Among 13 crystals of space group R3m that contain oxygen, a crystal is sought whose mean nearest-neighbour distance is 2.0686 Å, within 0.0100 Å. Each candidate is calculated in turn with MACE-MPA-0, using MACE 0.3.16. The mean atomic mass is already known for each candidate and is listed below.

```
candidate,mean atomic mass (u)
MgRh4O8,43
AlInO3,38
MgIr4O8,71
CsNbO3,55
Mg3Zn4O7,32
SnSiO4,35
GaAgO2,52
ZrHf2GeO8,54
ZnInAuO4,63
MgZn3O4,36
MgCo4O8,30
Ti2GeSnO8,35
ZrRuSn2O6,53
```

The choice is guided by earlier results for crystals of space group R3m that contain oxygen: in these, a higher mean atomic mass mostly accompanies a larger mean nearest-neighbour distance.

The calculation for ZrRuSn2O6, the first candidate, gives a mean nearest-neighbour distance of 2.0875 Å. The value lies above the target. The next candidate has a lower mean atomic mass: GaAgO2, at 52 u, which gives 2.0650 Å. The crystal therefore meets the requirement, and the search stops after two runs.